We want the in-plane stress of GeSbSe (Pnna) to be -0.43 GPa, within 0.10 GPa, and vary the biaxial strain in the (001) plane to get there. The calculations use PBE+D3(BJ) in VASP 6.6.1. Possible runs are restricted to the settings -1.5, -0.75, +0.75 and +1.5 %.

Starting at +0.75 %, the value comes out as 0.46 GPa. The value so far is too high. Since more stretching needs more tensile stress, the next setting should lie on the side that corrects this, so the next run uses -1.5 %. It gives -1.01 GPa.

The linear estimate from the last two runs is about -0.61 %. The nearest setting that can be used is -0.75 %. It gives -0.50 GPa. This is within the tolerance, so the search stops here.